**Searching crystals of four elements for a wanted minimum direct gap**

Among 14 crystals of four elements, which one reaches a minimum direct gap of 0.9 eV, within 0.1 eV? We calculate the minimum direct gap with HSE06 in the unnamed code, candidate by candidate. Earlier calculations give the mean nearest-neighbour distance of each candidate. The table lists these values.

| candidate | mean nearest-neighbour distance (Å) |
|---|---|
| ZnInAsTe (R3m) | 2.5540 |
| CdCu2SiTe4 (I-42m) | 2.5915 |
| LaZnAuSb2 (P3m1) | 2.7936 |
| LaSc3InN5 (Imm2) | 2.2358 |
| Ca6SiGeO2 (P4/mmm) | 2.5487 |
| Ga3CuP2Se2 (P-4m2) | 2.3880 |
| BaSrGe2O6 (Fm-3m) | 2.0852 |
| BaSrPb2O6 (Imm2) | 2.2386 |
| MgSn2Pb2Se5 (Imm2) | 2.9054 |
| Zr2TiGeO8 (Cmm2) | 1.9445 |
| AlIn5As3P3 (P3m1) | 2.5436 |
| AlGaCu2O4 (R-3m) | 1.8806 |
| Li3AlGa2O6 (P-31m) | 1.9944 |
| CdSnPb2Se4 (R3m) | 2.9760 |

Earlier results on crystals of four elements help here. Where the mean nearest-neighbour distance is larger, the minimum direct gap is mostly smaller. The next candidate is chosen on this basis.

We start with LaSc3InN5. The result is 1.1 eV. Above the target, so we move to a larger mean nearest-neighbour distance. BaSrPb2O6 (2.2386 Å) yields 0.9 eV. This is the crystal we were looking for. Its result matches the target, 0.9 eV.